# Screening aluminium vacancies by defect formation energy

Among 10 aluminium vacancies, we look for a crystal whose defect formation energy equals 1.6 eV within 0.2 eV. Each candidate is calculated in turn with PET-OMat-S in UPET 0.3.1.

Earlier calculations report the outward shift of the neighbours of all candidates, and the table below summarises these values.

```
candidate   crystal structure                                                                               defect  mean outward shift of neighbours (Å)
Ti4Al2CN                P-3m1                                                         Al vacancy, cell of 31 atoms                                  0.00
Al2S3                      Cc                                           Al vacancy (site 2 of 2), cell of 29 atoms                                 -0.27
Al4CuRu                  I422                                                         Al vacancy, cell of 23 atoms                                 -0.03
Al4PN3                     Pm  Al vacancy (site 3 of 4), +1.5% biaxial strain in the (001) plane, cell of 31 atoms                                  0.28
AlSb                 wurtzite               Al vacancy, +0.8% biaxial strain in the (0001) plane, cell of 35 atoms                                 -0.24
Ti2AlNi2Sb                R3m                                                         Al vacancy, cell of 23 atoms                                  0.06
Al3BN4                  P-42m  Al vacancy (site 2 of 2), +2.4% biaxial strain in the (001) plane, cell of 31 atoms                                  0.18
ZrAl2                P6_3/mmc                                           Al vacancy (site 1 of 2), cell of 35 atoms                                 -0.14
LiAl                    Fd-3m                                                         Al vacancy, cell of 31 atoms                                 -0.21
YSc2Al2N5                C2/m                                                         Al vacancy, cell of 29 atoms                                  0.21
```

For aluminium vacancies, earlier results link a larger outward shift of the neighbours to a higher defect formation energy in most cases, which directs the search. The first candidate, the Al vacancy in Ti2AlNi2Sb, gives 3.8 eV. This is too high, so we turn to a crystal with a smaller outward shift of the neighbours: the Al vacancy in LiAl, with -0.21 Å, gives 0.9 eV. The straight line through the last two results meets the target at an outward shift of the neighbours of about -0.14 Å, so the Al vacancy in ZrAl2, with -0.14 Å, comes next. It gives 1.7 eV. This crystal is the one sought, and the search ends.